**Finding a suitable longitudinal speed of sound among crystals of space group R-3m that contain carbon**

Among 12 crystals of space group R-3m that contain carbon, we search for one whose longitudinal speed of sound equals 4.939 km/s to within 0.100 km/s. Each candidate is calculated in turn with SevenNet-l3i5 in SevenNet. The table below lists the mean atomic mass of each candidate, which is already known.

```
candidate  mean atomic mass (u)
TiCrC2                     31.0
ZrW3C4                     86.3
Nb5C2N3                    53.1
Hf4VC5                     82.5
Zr2V2C3N                   41.8
Ta5Al2C3                   99.5
In2CO                      64.4
Hf2Cr3CN4                  58.1
Hf5CN4                     96.0
Hf3TiC4                    78.9
Nb2CO                      53.5
Nb5Al2C3                   55.5
```

Within crystals of space group R-3m that contain carbon, earlier results link a higher mean atomic mass to a lower longitudinal speed of sound in most cases, which offers a guide for the search. For Hf5CN4, the first candidate, the calculated longitudinal speed of sound is 5.621 km/s. This is too high, so a crystal with a higher mean atomic mass is chosen next: Ta5Al2C3, with a mean atomic mass of 99.5 u. It gives 4.993 km/s. Since this result falls within the tolerance, this is the crystal that was sought, found after two runs.